Among 13 crystals that contain palladium, the search looks for one with a density of 7.782 g/cm³ (within 0.200 g/cm³). Each candidate is calculated separately with PET-OMat-S in UPET.

For every candidate, the mean atomic mass is already known. It is given in the following table.

```
candidate            mean atomic mass (u)
MnPd2Sb (Pm-3m)                      97.4
HfPd6Si3Ge3 (P-6m2)                  86.1
Ti2V2PdSi3 (Pmmm)                    48.5
MnPd (CsCl type)                     80.7
Ba2Pd4As3P (P4mm)                    95.6
Pd4Ge2SnPb (P2_1)                   112.1
LaPdSn (P-62m)                      121.3
Pd4Ir2SiGe2 (Pm)                    109.3
AlPd4 (I4/m)                         90.5
Li2Pd7Pt7 (C2)                      132.8
LiMgCdPd (F-43m)                     62.5
Co4PdPt (R-3m)                       89.5
CsKPdBr4 (Pmmm)                      85.4
```

Among crystals that contain palladium, earlier results suggest that a higher mean atomic mass mostly goes with a higher density. The search uses this to choose the next candidate.

The first candidate is MnPd2Sb, and its density comes out as 9.384 g/cm³. The last result is too high, so a crystal with a lower mean atomic mass is next: CsKPdBr4, whose mean atomic mass is 85.4 u. It gives 3.495 g/cm³. A linear estimate from the last two results places the target near a mean atomic mass of 94.1 u. The closest remaining candidate is Ba2Pd4As3P, at 95.6 u. It gives 7.098 g/cm³. This search did not find a matching crystal in three runs. Its results, read together with the search rule, place the wanted mean atomic mass between 95.6 u and 97.4 u. No untried candidate has a mean atomic mass within those bounds. The closest value obtained was 7.098 g/cm³, for Ba2Pd4As3P.